**Finding a crystal with a wanted band gap among crystals of three elements**

The question was which of 11 crystals of three elements has a band gap of 5.820 eV, within 0.200 eV. The band gap had to be calculated with B3LYP in VASP for one candidate at a time. For the structures themselves, I relied on an earlier relaxation with PBE.

The mean atomic mass is already known for every candidate and is listed below:

| candidate | structure | mean atomic mass (u) |
|---|---|---|
| GaIn5P6 | P3m1 | 69.1 |
| ZrHf3O8 | P1 | 62.9 |
| HfSiO4 | F-43m | 45.1 |
| ZnCd3S4 | P-43m | 66.4 |
| TiGeO4 | Cmmm | 30.7 |
| TiSiO4 | F-43m | 23.3 |
| Hg4SeS3 | P3m1 | 122.2 |
| Sc2AlN3 | P-3m1 | 26.5 |
| ZrSiO4 | F-43m | 30.6 |
| LaCuO2 | R-3m | 58.6 |
| YAl2N3 | Cm | 30.8 |

For crystals of three elements, earlier results indicate that the band gap is mostly smaller where the mean atomic mass is higher. The choice of candidates followed this.

The search began with HfSiO4, which gave 6.554 eV.

The result being too high, the next candidate was ZrHf3O8, which has a higher mean atomic mass (62.9 u). It gave 5.765 eV.

This crystal is therefore the one sought, found after two runs.